# Finding the number of layers that gives Ge2SeS (Pmc2_1) a target band gap

The question is which number of layers brings the band gap of Ge2SeS (Pmc2_1) to 1.98 eV within 0.02 eV. I calculate this with PBE0@PBE in GPAW. All structures come from an earlier relaxation with rev-vdW-DF2. My calculations cover 1, 2, 3 and 4 layers and nothing else.

At 1 layer, the first result is 2.30 eV. At the extreme setting used first, the computed value is too high. The remaining settings lie on a single side, and 2 layers is taken next. It gives 2.14 eV. The last step went the right way but not far enough, so I go on to 3 layers. It gives 1.99 eV. This falls within the tolerance, so I ended the search.